**A target Young's modulus among crystals of space group R32**

The task is to find which of 12 crystals of space group R32 has a Young's modulus of 180 GPa, within 10 GPa. The Young's modulus is calculated with MACE-MPA-0 in MACE, one candidate at a time. The following table gives, for each candidate, the volume per atom obtained in earlier calculations.

```
candidate	volume per atom (Å³)
Ta2CuHgO6	12.34
LaSc2BO6	12.30
Ta2WN3	10.49
Nb3CN2	11.19
AlIn2BO6	11.71
SrGeS3	24.15
GaFeO3	10.34
AlGaS3	18.22
CrFeO3	10.50
ZnSiO3	9.18
InFeO3	11.94
Ta2NbN3	10.91
```

The choice is guided by what earlier results show for crystals of space group R32: a larger volume per atom usually comes with a lower Young's modulus. First we calculate Ta2CuHgO6, which gives 135 GPa. To bring the value up, we move to a smaller volume per atom and take Ta2NbN3, at 10.91 Å³. The calculation gives 453 GPa. A straight line through the last two points meets the target at a volume per atom of about 12.14 Å³. The nearest candidate left, LaSc2BO6 with 12.30 Å³, gives 106 GPa. By a linear estimate the target should lie at a volume per atom of about 12.00 Å³. No remaining candidate is closer than InFeO3, at 11.94 Å³, and its result is 176 GPa. Since the result is within the tolerance, the search has found its crystal.